This record follows a search through 11 crystals that contain strontium for a volume per atom of 34.76 Å³, within 0.90 Å³. Each candidate is calculated in turn with RPBE, using VASP. For all candidates the mean atomic mass is already known. It is listed here.

| candidate | structure | mean atomic mass (u) |
|---|---|---|
| SrO | rock salt | 52 |
| SrBi3 | Cu3Au type | 179 |
| Sr3SnO | Pm-3m | 80 |
| SrMg2 | P6_3/mmc | 45 |
| SrAuSi3 | I4mm | 74 |
| SrVO3 | cubic perovskite | 37 |
| SrMn2P2 | P-3m1 | 52 |
| SrPd2As2 | I4/mmm | 90 |
| SrAlSi | P-6m2 | 48 |
| SrTiO3 | cubic perovskite | 37 |
| SrCu2As2 | I4/mmm | 73 |

The choice is guided by what earlier results show for crystals that contain strontium: where the mean atomic mass is higher, the volume per atom is mostly larger as well.

For the first candidate, SrVO3, the volume per atom comes out as 11.91 Å³.

The value lies below the target. The next candidate, SrBi3, has a higher mean atomic mass of 179 u and yields 33.96 Å³.

The search therefore ends with this crystal.